**Selecting a crystal from sheets that contain molybdenum by its electron affinity**

The task is to find, among 14 sheets that contain molybdenum, one with an electron affinity of 3.6 eV to within 0.1 eV. I run PBE+D3(BJ) in VASP for one candidate after another. For each candidate, the mean nearest-neighbour distance from earlier calculations is:

```
candidate,form,mean nearest-neighbour distance (Å)
MoS2,4 layers,2.40
WMoTe2Se2,single layer,2.61
WMoS4,2 layers,2.40
WMoSe3S,2 layers,2.47
Mo3Se2S4,single layer,2.43
W3MoS8,single layer,2.41
ZrMo2O8,single layer,1.79
MoSe2,"parallel, Se over Se",2.53
WMoO4,2 layers,2.04
Mo2SeS3,single layer,2.42
MoTeS,4 layers,2.52
CdMoTeO6,single layer,1.88
WMoTe4,single layer,2.74
V2WMoO10,single layer,1.73
```

Earlier results for sheets that contain molybdenum show that those with a larger mean nearest-neighbour distance mostly have a smaller value of electron affinity. I use this to choose the next candidate. The search begins with WMoS4. Its electron affinity is 4.1 eV. Above the target. A crystal with a larger mean nearest-neighbour distance comes next, WMoTe2Se2 with 2.61 Å, giving 3.6 eV. With this crystal the search is complete after two runs.